Here the search is over 10 crystals that contain aluminium for a band gap of 0.9 eV, allowing 0.1 eV. The calculations are done one at a time with PBE+D3(BJ) in GPAW. Before these calculations, the structures had been relaxed with a different method, PBEsol.

For each candidate, the known mean atomic mass is given in the following table.

| candidate | structure | mean atomic mass (u) |
|---|---|---|
| GaAlAs2 | Cm | 61.64 |
| AlGaIn6As8 | Pm | 86.56 |
| Al3Ga2Sb5 | C2 | 82.92 |
| AlIn2AsN2 | Imm2 | 59.93 |
| Al2GaP3 | Imm2 | 36.10 |
| Al2TeC | R3m | 48.39 |
| Al3GaO6 | Pm | 24.67 |
| AlGa2InS6 | R3 | 47.36 |
| Al2GaAs3 | Cc | 58.08 |
| AlGaS3 | Cm | 38.58 |

Among crystals that contain aluminium, the earlier results show a trend: a higher mean atomic mass mostly comes with a smaller band gap. This tells us where to look. Starting with GaAlAs2, the calculated band gap is 1.1 eV. That is too high, so the next candidate should have a higher mean atomic mass: Al3Ga2Sb5, with 82.92 u. It gives 0.9 eV. This crystal matches the target within tolerance, which ends the search.